For Cs2SrV4O12 (P4/mmm), we search for the strain along [001] under uniaxial stress that brings the transverse strain to 0.769 %, within 0.080 %. Each run uses PBEsol in VASP. Only the settings -3, -1.5, +1.5 and +3 % are available for a run, and the search stays within them.

We start at +1.5 % and obtain −0.373 %. At this point the value is too low. The next run uses −1.5 %, because a crystal that is stretched in one direction usually shrinks across it, and it gives 0.393 %.

Drawing a straight line through the last two results, we expect the target at about −3.0 %. The closest setting we can use is −3 %, which yields 0.793 %. With this value inside the tolerance, no further run is needed.

We now gather the runs described so far into one table, keeping the order in which they are carried out.

| strain (%) | transverse strain (%) |
|---|---|
| 1.5 | −0.373 |
| −1.5 | 0.393 |
| −3 | 0.793 |